## Crystals of four elements with a desired minimum direct gap

This search identifies, among 10 crystals of four elements, a crystal whose minimum direct gap equals 4.619 eV within 0.100 eV, calculating one candidate at a time (PBEsol+U, VASP). Geometries come from an earlier relaxation with PBEsol.

The table gives the known mean atomic mass of every candidate.

```json
[
  {"candidate": "CaCdC2O6", "structure": "R-3", "mean atomic mass (u)": 27},
  {"candidate": "Zn2Sn2AsP3", "structure": "C2", "mean atomic mass (u)": 67},
  {"candidate": "Y2AsPO8", "structure": "I-42d", "mean atomic mass (u)": 34},
  {"candidate": "LuAl2GaO6", "structure": "Cm", "mean atomic mass (u)": 39},
  {"candidate": "Ba2NbAlO6", "structure": "P4/mmm", "mean atomic mass (u)": 49},
  {"candidate": "Mg2CdHg3O6", "structure": "C2/m", "mean atomic mass (u)": 72},
  {"candidate": "BaTi2PbO6", "structure": "P4/mmm", "mean atomic mass (u)": 54},
  {"candidate": "Ti2CdSnO6", "structure": "R3", "mean atomic mass (u)": 42},
  {"candidate": "Ca2ZrTiO6", "structure": "P4/mmm", "mean atomic mass (u)": 32},
  {"candidate": "Al2AsPO8", "structure": "I-4", "mean atomic mass (u)": 24}
]
```

Earlier results for crystals of four elements show that a higher mean atomic mass mostly goes with a smaller minimum direct gap, which guides the choice.

First, CaCdC2O6 is calculated: 4.405 eV.

To raise the result, the next candidate has a lower mean atomic mass: Al2AsPO8 at 24 u, yielding 4.624 eV.

This crystal meets the target of 4.619 eV, ending the search after two runs.